You vary the pressure for MgPbTeSe (P3m1) until its minimum direct gap comes to 1.289 eV within 0.030 eV. The calculations run in VASP with revTPSS. You can run the calculation only at 0, 1.5, 3 and 4.5 GPa.

At 0 GPa, the first calculation yields 1.512 eV. The first value is too high, and the setting behind it already lies at the edge of the range. The remaining candidates all lie on one side, and 3 GPa comes next. It yields 1.137 eV.

Drawing a straight line through the last two results puts the target near 1.8 GPa. The run at 1.5 GPa, the nearest setting, gives 1.309 eV. At 1.5 GPa the result, 1.309 eV, lies within the tolerance. This takes three runs in total.